Which of the crystals of space group P3m1 has the wanted effective hole mass

Here the question is which of 10 crystals of space group P3m1 gives an effective hole mass of 0.304 mₑ. A deviation of 0.070 mₑ is allowed. The effective hole mass is calculated candidate by candidate, using SCAN in VASP. Before these calculations, the structures were relaxed. The method for that step was r2SCAN. We start from known values. Earlier calculations give the band gap of all candidates, listed here.

\begin{tabular}{lr}
\hline
candidate & band gap (eV) \\
\hline
Si2GeSnO8 & 3.2 \\
Zn2HgS3 & 0.6 \\
AlIn5As3P3 & 0.6 \\
AlGa2As2P & 1.3 \\
ZnHgSeS & 0.5 \\
ZnCdSeS & 1.6 \\
ZrSi2GeO8 & 4.7 \\
HfSi2GeO8 & 4.7 \\
HfSi5C6 & 1.3 \\
TiSi2GeO8 & 4.9 \\
\hline
\end{tabular}

For crystals of space group P3m1, earlier results link two properties. When the band gap is larger, the effective hole mass is mostly larger. The search follows this trend.

TiSi2GeO8 is calculated first. The result is 1.889 mₑ. That is too high. So the next crystal should have a smaller band gap. The choice is ZnCdSeS, with a band gap of 1.6 eV. It gives 0.339 mₑ. That is close enough to 0.304 mₑ. So this crystal is the answer. It took two runs.